I looked for a crystal among 10 crystals that contain aluminium with a band gap of 2.86 eV, within 0.10 eV, calculating the band gap for one candidate at a time with PBEsol in FLEUR. All calculations used structures that had previously been relaxed with PBE.

Each candidate's mean atomic mass is known in advance, as shown in the table below.

| candidate | mean atomic mass (u) |
|---|---|
| InAlN2 (I4_1/amd) | 42.5 |
| ScAlIn2O6 (P-6m2) | 39.8 |
| Mn4AlGaP4 (C2/m) | 44.0 |
| Al2InN3 (Imm2) | 35.1 |
| HfAl3 (I4/mmm) | 64.9 |
| Nb3Al (Pm-3n) | 76.4 |
| AlF3 (R-3c) | 21.0 |
| AlB2N3 (Imm2) | 15.1 |
| Al5Sb3As2 (I-4m2) | 65.0 |
| YAlO3 (cubic perovskite) | 32.8 |

Earlier results for crystals that contain aluminium show that those with a higher mean atomic mass mostly have a smaller band gap. I used this to guide the choice of the next candidate. The band gap of Mn4AlGaP4, the first candidate, is 0.00 eV. The value is below the target. Moving to a lower mean atomic mass, I calculated AlF3, whose mean atomic mass is 21.0 u, and found 7.44 eV. The last two results, joined by a straight line, point to a mean atomic mass of about 35.2 u. Among those left, Al2InN3 is closest, at 35.1 u. It yields 1.60 eV. From a linear estimate based on the last two results, the target corresponds to a mean atomic mass near 32.1 u. The closest remaining candidate is YAlO3, with 32.8 u. Its result is 2.78 eV. This crystal is therefore the one I was looking for.